I looked for the biaxial strain in the (10-10) plane at which the density of ZnTe (P6_422) hits 6.417 g/cm³ (tolerance 0.010 g/cm³), using r2SCAN in VASP. Runs are only available at -3, -2, -1 and 0 %.

Starting at 0 %: 6.190 g/cm³. The value is too low, and since stretching a crystal usually lowers its density, the next run uses -1 %. It gives 6.269 g/cm³.

The last two runs, joined by a straight line, put the target near -2.9 %. The closest available, -3 %, gives 6.423 g/cm³. This is within the tolerance, and the search is done.